In2PO5 (P-1): adjusting biaxial strain in the (001) plane to reach a set minimum direct gap

At what biaxial strain in the (001) plane does In2PO5 (P-1) have a minimum direct gap of 2.63 eV, within 0.01 eV? PBEsol runs in Quantum ESPRESSO 7.5 are used to find out. Runs are possible only at -1.5, -1, -0.5 and 0 %.

Run one: 0 %, giving 2.49 eV. Run one took an extreme setting and fell short. Settings on one side are all that is left. Trying −0.5 % gives 2.56 eV. The last two results, joined by a straight line, point to about −1.00 %. At −1 %, the closest setting, the value is 2.63 eV. With 2.63 eV, the run at −1 % meets the target. This took three runs in all.